Our goal here: a volume per atom of 27.90 Å³ for GaSb (zinc blende), within 0.06 Å³, by choosing the right biaxial strain in the plane normal to [001]. All runs are done with PBEsol in the unnamed code. Calculations are limited to this set: -3, -2.5, -2, -1, -0.5, 0 and +0.5 %.

The first setting is 0 %, which gives 28.53 Å³. We know that stretching a crystal usually gives it more volume. With the current value too high, that points towards -1 %, and the run there gives 28.22 Å³. A linear estimate from the last two runs points to about -2.03 %. We take -2 %, the closest available setting, and get 27.89 Å³. This is within the tolerance of the target, so the search stops here.